Which of 8 crystals of four elements has a transverse speed of sound of 2.9 km/s, within 0.1 km/s? The transverse speed of sound is calculated with PET-OMat-S in UPET for one candidate at a time.

The following table gives the known mean atomic mass of every candidate.

| candidate | mean atomic mass (u) |
|---|---|
| CoNi3Pt4Si8 (Pm) | 77.5 |
| TiTaAl2Co4 (P4/mmm) | 64.8 |
| ZrWSn2Se8 (C2/m) | 95.4 |
| Pb8Te3SeS4 (Pm) | 140.5 |
| In2BSb2As (I-4m2) | 93.1 |
| HfTa2VO8 (C222) | 59.9 |
| Ni3PdSi2Ge2 (Pm) | 60.5 |
| TiCuRuW (P4mm) | 99.1 |

Among crystals of four elements, a higher mean atomic mass has mostly gone together with a lower transverse speed of sound in earlier results, and the choice of candidates follows this trend. The calculation for the first candidate, CoNi3Pt4Si8, yields 2.7 km/s. The value falls short of the target, so the search moves to a lower mean atomic mass, taking TiTaAl2Co4 (64.8 u). Its result is 2.8 km/s. It is thus the crystal that was looked for.